This part concerns ScRh (CsCl type). Using PET-OMAD-S calculations in UPET 0.3.1, I search for the share of Rh replaced by Ag at which its heat capacity at 300 K is 24.07 J/(K·mol of atoms), give or take 0.05 J/(K·mol of atoms). I can only run calculations at the following settings: 0, 25, 50, 75 and 100 %.

At 100 % I get 24.66 J/(K·mol of atoms). Since the first value, taken at one end of the available settings, was too high, the remaining candidates all lie on a single side. Next comes 50 %, and it gives 24.29 J/(K·mol of atoms).

On a linear estimate through the last two runs, the target lies at about 20 %. I used 25 %, the nearest available, and obtained 24.06 J/(K·mol of atoms). This is within the tolerance, so I stopped the search after three runs.